# Search over strain along [0001] under uniaxial stress for a target volume per atom in GaAl3N4 (P3m1)

We asked at which strain along [0001] under uniaxial stress the volume per atom of GaAl3N4 (P3m1) reaches 10.768 Å³, to within 0.010 Å³, and answered this with PBEsol calculations in VASP. Only the settings -1.6, -0.8, 0, +0.8 and +1.6 % are accessible in these calculations.

The search begins at +0.8 %, with a result of 10.742 Å³. Our value is too low. We know that stretching a crystal usually gives it more volume, so the next setting to try is +1.6 %, and it yields 10.796 Å³. The target of 10.768 Å³ lies between the results for the neighbouring settings +0.8 % and +1.6 %, but neither result is within the tolerance. The closest is +0.8 %, with 10.742 Å³. A straight line between the two results reaches the target at about +1.19 %.